Here, 10 crystals of three elements are candidates for a band gap of 3.02 eV, with a tolerance of 0.10 eV. Their band gaps are calculated singly with r2SCAN, run in GPAW 26.7.0, until one fits. The atomic positions and cell shapes come from a prior relaxation at the r2SCAN+D3(BJ) level. The table below gives the known mean atomic mass of every candidate.

<table>
<tr><th>candidate</th><th>mean atomic mass (u)</th></tr>
<tr><td>GaBN2 (Pmm2)</td><td>27</td></tr>
<tr><td>HfTaSe4 (P-3m1)</td><td>113</td></tr>
<tr><td>MoSeS (Pm)</td><td>69</td></tr>
<tr><td>InBN2 (Pmm2)</td><td>38</td></tr>
<tr><td>GeSnSe4 (P-3m1)</td><td>85</td></tr>
<tr><td>H2SeO3 (P1)</td><td>21</td></tr>
<tr><td>GaInS2 (C2/m)</td><td>62</td></tr>
<tr><td>TaWS4 (P-3m1)</td><td>82</td></tr>
<tr><td>MoTeSe (P-3m1)</td><td>101</td></tr>
<tr><td>Hf2CS2 (I4/mmm)</td><td>87</td></tr>
</table>

Among crystals of three elements, previous calculations indicate that a higher mean atomic mass usually goes with a smaller band gap. This trend informs which candidate to examine next.

The first calculation, for TaWS4, yields 0.00 eV.

With the value below the target, H2SeO3 is chosen for its lower mean atomic mass of 21 u. Its result is 4.84 eV.

A linear estimate from the last two results gives a mean atomic mass of about 44 u. InBN2 is nearest among those left. Its mean atomic mass is 38 u, and it gives 0.17 eV.

The target should lie near a mean atomic mass of 28 u, by a straight line through the last two results. GaBN2 has 27 u, the nearest value left. The calculation gives 2.46 eV.

The results gathered so far, read alongside the guiding rule, place the mean atomic mass of the sought crystal somewhere between 21 u and 27 u. No untested candidate sits within those bounds, and so the search ends here. The closest value came from GaBN2, with 2.46 eV.